We want the pressure at which the lattice parameter c of Nb3Sb2 (R-3m) comes to 21.51 Å, give or take 0.01 Å. Calculations with r2SCAN in VASP should tell us. The choice is restricted to the settings we can actually run, which are 0, 1, 2 and 4 GPa.

The first run, at 0 GPa, gives 21.65 Å. So far the result is too high. We know that pressure usually shortens the lattice parameters, so that points to 1 GPa as the next setting. It gives 21.58 Å.

A linear estimate from the last two points puts the target near 2.0 GPa, so we run the closest setting, 2 GPa, and get 21.51 Å. The search ends here, since this is within the tolerance. Total: three runs.

Here is the full list of runs described above, in order:

\begin{tabular}{lr}
\hline
pressure (GPa) & c (Å) \\
\hline
0 & 21.65 \\
1 & 21.58 \\
2 & 21.51 \\
\hline
\end{tabular}